### The share of Ge replaced by Si that gives Ge3N4 (I-43d) a chosen band gap

For Ge3N4 (I-43d), the band gap depends on share of Ge replaced by Si. The aim is a value of 3.6 eV, within 0.1 eV. The calculations are done with PBEsol in the unnamed plane-wave code. The settings at which a calculation may be performed are restricted to 0, 16.7, 50, 83.3 and 100 %.

A first calculation at 50 % gives 2.9 eV. The value is below the target. The direction is not yet known. A second run at 16.7 % gives 2.2 eV.

The last two runs give a straight line. That line hits the target at roughly 83 %. So the next run is at 83.3 %. It yields 3.6 eV. The value is close enough to the target. No further runs are needed.